The question is which of 15 crystals of four elements has a volume per atom of 11.5 Å³, within 0.6 Å³. I answer it by calculating the candidates one after another with r2SCAN+rVV10 in the unnamed plane-wave code. The candidates are listed below with their known values of mean atomic mass.

```
candidate     structure  mean atomic mass (u)
Y3BiSe2O4          Amm2                 69.76
TiTaCN              R3m                 63.71
MnCd2Re5Ge4        Cmmm                125.11
Ga2B2AsN3          Pmm2                 34.75
SnPbSeS          Pmc2_1                109.24
YSc4GaN6           Cmmm                 35.21
Ga3BiTe2Se4          Cm                 98.92
BaHfTi2O7          Imma                 47.60
ScNbSn2F6          Amm2                 48.93
WMoTeSe3             Cm                107.38
Ga4SbAsP2         I-42m                 67.19
SrSc2HfO6          Imm2                 45.20
ScNb2VB4             Cm                 40.62
MgSiAsP      I2_12_12_1                 39.57
Mg2ZnHgO4          Amm2                 47.32
```

Earlier results for crystals of four elements indicate that the volume per atom tends to be larger when the mean atomic mass is higher, so I chose candidates with this in mind. First I calculated Mg2ZnHgO4, and the volume per atom is 13.6 Å³. The value is above the target. I therefore chose YSc4GaN6, with its lower mean atomic mass of 35.21 u, and got 11.7 Å³. This is the crystal I was looking for, so the search ends after two runs.